### Thickness of a film with (100) faces required for a given minimum direct gap of BSbO4 (I-4)

The question is which thickness of a film with (100) faces gives BSbO4 (I-4) a minimum direct gap of 2.744 eV, allowing 0.040 eV. It is settled by LDA calculations in CP2K 2026.2. The data cover the settings 4.8, 7.2, 9.6 and 12 Å and no others.

At 4.8 Å, the starting point, the result is 3.307 eV. Too high a value at the very first setting, which lies at one end of the range, leaves settings on one side only. Of these, 7.2 Å is tried next and gives 2.721 eV. The search is complete after two runs, since the result lies within the tolerance.